Target lattice parameter b for NaCrSe2 (C2/m): scan of pressure

Calculations with PBE in VASP 6.6.1 determine the pressure that brings the lattice parameter b of NaCrSe2 (C2/m) to 3.75 Å within 0.01 Å. Calculations can be run at 0, 1, 2 and 3 GPa and at no other settings.

At 0 GPa: 3.77 Å.

Current value: too high. Because pressure usually shortens the lattice parameters, the search moves to 2 GPa and obtains 3.73 Å.

A straight line through the last two results points to about 1.0 GPa. The nearest setting, 1 GPa, gives 3.75 Å.

That matches 3.75 Å within tolerance, and the search stops here, after three runs.

Each run above, listed in sequence:

| pressure (GPa) | b (Å) |
|---|---|
| 0 | 3.77 |
| 2 | 3.73 |
| 1 | 3.75 |